**Determination of the share of Hf replaced by Zr yielding a specified band gap for BaSrHf2O6 (P4/mmm)**

For BaSrHf2O6 (P4/mmm), the share of Hf replaced by Zr that brings the band gap to 3.37 eV within 0.02 eV was sought through calculations with PBEsol in VASP. Runs are restricted to the settings 0, 25, 50, 75 and 100 %.

Initially, a value of 3.45 eV was obtained at 25 %. As the value was too high and the direction of change was not yet known, a second run was made at 50 %. It gave 3.36 eV. This lies within the tolerance, and the search was ended after two runs. By interpolation between the runs, a value of exactly 3.37 eV would be reached at about 47.2 %.